For NbP (I4_1md), we look for the strain along [110] under uniaxial stress at which the maximum zone-centre phonon frequency without LO shift comes to 397 cm⁻¹ within 2 cm⁻¹. All runs use PET-OMAD-S and are done in UPET. Runs can be done at -3, -2, -1 and 0 %, but not at any setting in between or beyond.

The search begins at -3 %, with a result of 408 cm⁻¹. The first run used the setting at one end of the range, and its value came out too high. That leaves only settings on one side, so the next run uses -2 %. It gives 396 cm⁻¹. That meets the target of 397 cm⁻¹. The search is complete after two runs. Interpolation between the runs places exactly 397 cm⁻¹ at about -2.08 %.